**Tuning the surface energy of PbS (rock salt) by thickness of a film with (110) faces**

At which thickness of a film with (110) faces does PbS (rock salt) reach a surface energy of 0.323 J/m², within 0.006 J/m²? We answer this with PET-MAD-S 1.6 calculations in UPET. Runs can only be done at 4.2, 8.3, 12.5 and 16.7 Å.

The first run, at 4.2 Å, gives 0.219 J/m². Because the first run already sat at one end of the range and came out too low, the search can only move to one side. With 8.3 Å, the result is 0.283 J/m².

Going further in the same direction, 12.5 Å returns 0.320 J/m². This lies within the tolerance of the target, so the search ends after three runs.